### A target elastic constant C11 among crystals that contain tantalum

This search goes through 14 crystals that contain tantalum one at a time, calculating the elastic constant C11 with PBE in the unnamed plane-wave code, until one reaches 341.7 GPa within 20.0 GPa.

Previous calculations provide the volume per atom for every candidate, listed below.

\begin{tabular}{lr}
\hline
candidate & volume per atom (Å³) \\
\hline
TaW3Si8 (I4/mmm) & 13.92 \\
TaSiC2 (P-4m2) & 12.50 \\
SrCaTa2O6 (P4/mmm) & 13.21 \\
TaInO3 (R32) & 15.26 \\
HfTaC2 (P4/mmm) & 11.81 \\
TaP (I4\_1md) & 15.88 \\
HfTa3C4 (Pm-3m) & 11.49 \\
Ta2Nb3N5 (P-6m2) & 10.94 \\
TaN (NiAs type) & 10.74 \\
HfTaN (P4/nmm) & 14.63 \\
TaNbN (P4/nmm) & 13.24 \\
TaRuN2 (P-3m1) & 10.42 \\
ScTaCo2 (P4/mmm) & 15.09 \\
NaTaO3 (R-3) & 13.34 \\
\hline
\end{tabular}

Among earlier results for crystals that contain tantalum, those with a larger volume per atom mostly have a lower elastic constant C11, which guides the choice here.

Starting with ScTaCo2, we obtain 232.2 GPa. Since the value falls short, we chose TaW3Si8, with a smaller volume per atom of 13.92 Å³, and obtained 448.7 GPa. A straight line through the last two results puts the target at a volume per atom of about 14.50 Å³. Of those left, HfTaN comes nearest (14.63 Å³), and it gives 354.1 GPa. At 354.1 GPa, HfTaN meets the target, and the search needed three runs.